Target: a formation energy of -0.8996 eV/atom for Sc2GeTe3Se (Imm2), within 0.0200 eV/atom. To get there, the share of Te replaced by S is changed and each run is calculated in VASP 6.6.1 with PBEsol. The available settings are 0, 33.3, 66.7 and 100 %, and no others can be run.

First run at 66.7 %: -1.1677 eV/atom.

With the value below target, the next run goes to 100 % to see the trend. It gives -1.3347 eV/atom.

Drawing a straight line through the two latest results points to roughly 13 %. At 0 %, the nearest setting, the value is -0.8878 eV/atom.

Close enough to -0.8996 eV/atom. Stopped after three runs.